### Target change in volume per atom of ZrMoN2 (P-6m2): determination of the pressure

Target: a change in volume per atom of −3.04 % for ZrMoN2 (P-6m2), within 0.10 %, set by pressure. Runs use PBEsol in ABINIT 10.8.3. Settings other than 2.5, 5, 7.5 and 10 GPa are not available.

Starting at 2.5 GPa gives −0.81 %. Since the first run, at an extreme setting, came out too high, only the settings on one side remain. Setting 5 GPa follows and gives −1.58 %. A straight line through the last two runs reaches the target at about 9.7 GPa. The nearest available setting, 10 GPa, gives −3.04 %. The result is within the tolerance, so the search stops here, after three runs.